# Matching a required mean nearest-neighbour distance across crystals of space group I4/mmm

Which of the 9 crystals of space group I4/mmm has a mean nearest-neighbour distance of 2.66 Å, within 0.02 Å? To answer this, candidates were calculated one after another with MS2 in VASP.

For each candidate the mean atomic mass is already available, and the values are listed below.

| candidate | mean atomic mass (u) |
|---|---|
| Sb2SeO2 | 71 |
| Bi2SeO2 | 106 |
| P2SeO2 | 35 |
| As2SeO2 | 52 |
| Rb2CdI4 | 113 |
| K2SrTa2O7 | 53 |
| SrGa2Pd2 | 88 |
| AlTc2 | 74 |
| ZrCo2Si2 | 53 |

Earlier data for crystals of space group I4/mmm suggest that the mean atomic mass and the mean nearest-neighbour distance vary together: where the mean atomic mass is higher, the mean nearest-neighbour distance is mostly larger as well. The choice of candidates followed this pattern.

The initial candidate was AlTc2, whose mean nearest-neighbour distance came out at 2.59 Å. Since the value was too low, SrGa2Pd2 was calculated next, its mean atomic mass of 88 u being higher. The result was 2.67 Å. As the value lies within the tolerance, this is the crystal sought, found after two runs.